Here is the search for a work function of 4.68 eV, within 0.03 eV, among 16 sheets that contain tellurium. Each candidate was calculated in turn with LDA in SIESTA 5.4.2. From calculations done before, the mean nearest-neighbour distance of each candidate is as follows:

| candidate | form | mean nearest-neighbour distance (Å) |
|---|---|---|
| ZrWTe4 | single layer | 2.77 |
| PtTe | turned 180°, Te over Te | 2.61 |
| ReTeSe | single layer | 2.60 |
| ZrSiTe | single layer | 2.75 |
| TiVTe4 | single layer | 2.70 |
| HfTeSe | 2 layers | 2.71 |
| SiSnTe | single layer | 2.88 |
| CoTe2 | parallel, Te over a deeper Te | 2.51 |
| NiTe | 2 layers | 2.47 |
| In2Te3 | single layer | 2.90 |
| SnTeSe | single layer | 2.87 |
| MoTeSe | 3 layers | 2.63 |
| Ga2TeSe2 | single layer | 2.59 |
| NbCrTe4 | single layer | 2.69 |
| HfTeS2 | single layer | 2.56 |
| ZrSnTe3S | single layer | 2.74 |

To choose, I relied on what earlier results show for sheets that contain tellurium: where the mean nearest-neighbour distance is larger, the work function is mostly larger too.

Starting with ZrWTe4, I got a work function of 5.17 eV.

With the result too high, HfTeS2 came next because of its smaller mean nearest-neighbour distance (2.56 Å). It gave 4.68 eV.

Since this is within the tolerance, this crystal is the answer, found after two runs.